This experiment searches 11 crystals that contain indium for a minimum direct gap of 1.11 eV, with a tolerance of 0.03 eV. The minimum direct gap of each candidate is obtained separately with PBE in FLEUR. Before these calculations, all structures were relaxed with PBE+D3(BJ). For each candidate the mean atomic mass is known in advance. The table gives these values.

| candidate | mean atomic mass (u) |
|---|---|
| GaInS2 (P-6m2) | 62.17 |
| GaIn3Se3S (P3m1) | 85.39 |
| In2SeS (R3m) | 85.17 |
| GaIn2Se3 (C2/m) | 89.38 |
| In2SeS (P-3m1) | 85.17 |
| InSe (P6_3/mmc) | 96.90 |
| InTe (P-6m2) | 121.21 |
| In2SeS (P-6m2) | 85.17 |
| GaInSe2 (P6_3mc) | 85.62 |
| InSe (P-6m2) | 96.90 |
| LiInNCl (R3m) | 42.80 |

Earlier work on crystals that contain indium shows that a higher mean atomic mass is mostly found together with a smaller minimum direct gap, and this is used to direct the search.

1. The first candidate is InSe (P-6m2), and its minimum direct gap comes out at 0.29 eV.
2. Below target. Next: LiInNCl, lower mean atomic mass (42.80 u). Result: 1.09 eV.

This crystal meets the target of 1.11 eV, which concludes the search after two runs.